## Which of the crystals of space group R-3m reaches the wanted formation energy

The goal is to find, among 12 crystals of space group R-3m, one with a formation energy of -1.91 eV/atom ± 0.10 eV/atom. Each candidate is calculated with PBEsol in Quantum ESPRESSO 7.5. For each candidate, the mean nearest-neighbour distance is already known from previous calculations:

```
candidate   mean nearest-neighbour distance (Å)
Zn2Al3GaO8                               1.9296
Ta2Nb2WGe5                               2.5764
Al3NO3                                   1.8525
Zn2AlGa3O8                               1.9509
GaAg                                     2.7886
ZnGeS2                                   2.5643
Na4LiF5                                  2.2413
Zr2Hf2VN5                                2.2035
CoRu                                     2.5493
AlAg                                     2.7680
CrFe3                                    2.4192
SrGe2PbO6                                2.0673
```

In earlier results for crystals of space group R-3m, the formation energy is mostly higher where the mean nearest-neighbour distance is larger. The search relies on this within these crystals.

The search begins with ZnGeS2, whose formation energy is -0.40 eV/atom. That is too high, so a crystal with a smaller mean nearest-neighbour distance comes next: Zr2Hf2VN5, with a mean nearest-neighbour distance of 2.2035 Å. It gives -1.78 eV/atom. The result is above the target. We move to a smaller mean nearest-neighbour distance and try Zn2AlGa3O8 (1.9509 Å), which gives -2.07 eV/atom. A straight line through the two latest results suggests a mean nearest-neighbour distance of about 2.0903 Å. The next run is for SrGe2PbO6, at 2.0673 Å, and gives -1.88 eV/atom. This crystal matches the target of -1.91 eV/atom, and the search ends after four runs.